# Finding a crystal with a given elastic constant C11 among crystals that contain tungsten

The aim was to find, among 14 crystals that contain tungsten, one whose elastic constant C11 is 123.95 GPa to within 5.00 GPa, calculating candidates one after another with PET-OMat-S+D3(BJ) in UPET 0.3.1.

The table below lists the mean nearest-neighbour distance of each candidate, as known from earlier calculations.

| candidate | structure | mean nearest-neighbour distance (Å) |
|---|---|---|
| WMoTe2S2 | P-6m2 | 2.571 |
| Li2WSnO6 | R3 | 1.951 |
| WSeS | P-3m1 | 2.472 |
| WMo3Se2S6 | P-6m2 | 2.433 |
| WS2 | P6_3/mmc | 2.407 |
| WMoTe2Se2 | P-6m2 | 2.630 |
| WSe2 | P6_3/mmc | 2.535 |
| WMoO4 | P-6m2 | 2.056 |
| WMoTe4 | P-6m2 | 2.719 |
| WMoSe2S2 | P-6m2 | 2.468 |
| V2WMoO10 | P-4 | 1.747 |
| Li2ZrWO6 | R3 | 1.959 |
| Li2TiWO6 | R3 | 1.900 |
| WMo3S8 | P-6m2 | 2.400 |

Since crystals that contain tungsten with a larger mean nearest-neighbour distance have mostly shown a lower elastic constant C11 in earlier results, the candidates are chosen with this in mind.

1. We started with Li2WSnO6, which gives 239.72 GPa.
2. The value is above the target, and the next candidate therefore has a larger mean nearest-neighbour distance. For WMo3S8, with 2.400 Å, the result is 217.68 GPa.
3. This is too high, so we turned to a crystal with a larger mean nearest-neighbour distance: WMoTe4, whose mean nearest-neighbour distance is 2.719 Å, gives 127.09 GPa.

That is close enough to the target, 123.95 GPa, and the search ends with this crystal after three runs.